We require the biaxial strain in the (110) plane that brings the density of AlCo (CsCl type) to 6.066 g/cm³ (tolerance 0.007 g/cm³). Runs were made with the unnamed code at the PBE level. Runs are limited to -0.5, 0, +0.5 and +1 %, and no intermediate settings are available.

At 0 % the result is 6.150 g/cm³.
Because stretching a crystal usually lowers its density, a value that is too high points towards +0.5 %. That setting is run next and yields 6.106 g/cm³.
A straight line through the last two runs reaches the target at about +0.95 %. The nearest available setting is +1 %, which gives 6.062 g/cm³.
That is close enough to the target, and the search stops at this point.